I wanted the biaxial strain in the (100) plane at which GaInBiAs (Pmm2) has a strain normal to the plane of -1.1 %, to within 0.2 %. To find it, I ran PET-MAD-S 1.6 in UPET 0.3.1. I have -2.4, -1.2, +1.2 and +2.4 % to choose from when setting up runs, and nothing in between.

At -1.2 % the result is 1.0 %.
The result so far is too high. Since a crystal that is stretched in a plane usually gets thinner across it, I moved to +1.2 %, which gives -1.0 %.
This lies within the tolerance, which ends the search after two runs.